For MoS2 (P6_3/mmc), the question is which biaxial strain in the (0001) plane brings the band gap to 0.86 eV within 0.02 eV. Calculations with PBE in GPAW 26.7.0 were used to find out. The crystal structures had already been relaxed with PBE+D3(BJ) before these calculations were done. The calculations were limited to the settings -3, -1.5, 0, +1.5 and +3 %. Any answer therefore refers to one of these values rather than to a point in between.

I started at 0 %, which gives 0.76 eV.

The result is too low, and a second point is needed to know which way to go. At −1.5 % the value is 0.80 eV.

A linear estimate based on the last two runs gives about −3.7 %. The nearest available setting is −3 %, and there the result is 0.85 eV.

This is within the tolerance: −3 % gives 0.85 eV, so three runs were enough to reach 0.86 eV.